The question is at which biaxial strain in the (0001) plane the density of W2MoN3 (P-6m2) reaches 14.153 g/cm³, within 0.040 g/cm³. Calculations with PBEsol in Quantum ESPRESSO 7.5 provide the answer. Calculations are available only at -2, -1, 0, +1 and +2 %, so the search is confined to these settings.

The first calculation, at 0 %, gives 13.941 g/cm³.
Because stretching a crystal usually lowers its density, a result that is too low points to the side of the range where −2 % lies, and the run at that setting gave 14.316 g/cm³.
A straight line through the last two results reaches the target at about −1.1 %. The nearest available setting is −1 %, which gives 14.131 g/cm³.
After three runs, the setting −1 % gives 14.131 g/cm³, which satisfies the target.